Using SevenNet with SevenNet-l3i5+D3(BJ), the volume per atom is calculated for candidates from 13 crystals that contain oxygen, one at a time, until one reaches 13.007 Å³ within 0.300 Å³. Each candidate's mean atomic mass is known beforehand and is given in the table below.

| candidate | structure | mean atomic mass (u) |
|---|---|---|
| H2O | C222_1 | 6.0 |
| GeO2 | rutile | 34.9 |
| Hf2N2O | P2/c | 80.2 |
| K3TaO8 | I-42m | 35.5 |
| SrAl2SnO6 | R32 | 35.6 |
| MgCd3O4 | P-43m | 53.2 |
| ZrHf2O6 | Immm | 60.5 |
| Al3GaO6 | R-3 | 24.7 |
| Ba4ZrHf2PbO12 | I4/mmm | 69.8 |
| Ba2Zr2Ti3O12 | R-3 | 41.7 |
| CaSnO3 | Pnma | 41.4 |
| CO2 | P4_12_12 | 14.7 |
| TiSnPb2O6 | Pmm2 | 67.7 |

Earlier results for crystals that contain oxygen show that those with a higher mean atomic mass mostly have a larger volume per atom, and this guides the choice of candidates.

Starting with H2O gives a volume per atom of 8.449 Å³. With the value below the target, a candidate with a higher mean atomic mass is needed, and Ba2Zr2Ti3O12 (41.7 u) gives 12.837 Å³. This is the crystal that was sought, and the search ends here.